### Which share of Cu replaced by Al brings Cu (fcc) to the wanted bulk modulus

Here is how I looked for the share of Cu replaced by Al that brings the bulk modulus of Cu (fcc) to 99.24 GPa, within 4.00 GPa. All runs used PBEsol in VASP 6.6.1. The setup allows runs at 0, 25, 50, 75 and 100 %, but not at any other setting.

First I tried 0 % and got 165.39 GPa. After the first result came back too high at an end of the range, the search could only go one way. 25 % was next in line and returned 149.96 GPa. The step was in the right direction but too short, so the next run was at 50 %, giving 123.07 GPa. The last two runs, joined by a straight line, point to roughly 72 %. I used 75 %, the closest available, and it gave 100.07 GPa. With that, the target of 99.24 GPa is met within the tolerance, and the search is done.